# A search of sheets that contain tellurium for a given interlayer binding energy

Which of 12 sheets that contain tellurium reaches an interlayer binding energy of 0.1783 J/m², within 0.0090 J/m²? Candidates are calculated one after another with rev-vdW-DF2 in VASP.

The layer spacing of each candidate is known from earlier calculations and is listed below.

```json
[
  {"candidate": "VTe2", "form": "turned 180°, Te over Te", "layer spacing (Å)": 7.54},
  {"candidate": "MoTeSe", "form": "turned 180°, Te over a hollow", "layer spacing (Å)": 6.88},
  {"candidate": "PtTe", "form": "turned 180°, Te over Pt", "layer spacing (Å)": 7.04},
  {"candidate": "HfTeSe", "form": "parallel, Se over Se", "layer spacing (Å)": 6.48},
  {"candidate": "SnBiSbTe4", "form": "parallel, Te over Te", "layer spacing (Å)": 15.11},
  {"candidate": "Sc2GeTe2Se2", "form": "turned 180°, Se over Te", "layer spacing (Å)": 14.67},
  {"candidate": "WTeS", "form": "parallel, S over Te", "layer spacing (Å)": 7.25},
  {"candidate": "GeSb2Te4", "form": "parallel, Te over Sb", "layer spacing (Å)": 14.23},
  {"candidate": "GeBi2Te3Se", "form": "parallel, Te over Se", "layer spacing (Å)": 13.86},
  {"candidate": "PbSb2Te4", "form": "parallel, Te over Sb", "layer spacing (Å)": 14.35},
  {"candidate": "NbTeSe", "form": "parallel, Se over a hollow", "layer spacing (Å)": 6.67},
  {"candidate": "Ga2TeSe", "form": "turned 180°, Te over a hollow", "layer spacing (Å)": 8.16}
]
```

For sheets that contain tellurium, earlier results link a larger layer spacing to a lower interlayer binding energy in most cases. This trend guides which candidate comes next.

The search starts with PtTe: interlayer binding energy is 0.5390 J/m². To bring the value down, SnBiSbTe4 (layer spacing 15.11 Å, so larger) is tried: 0.1829 J/m². The result lies within the tolerance, so the search stops at this crystal.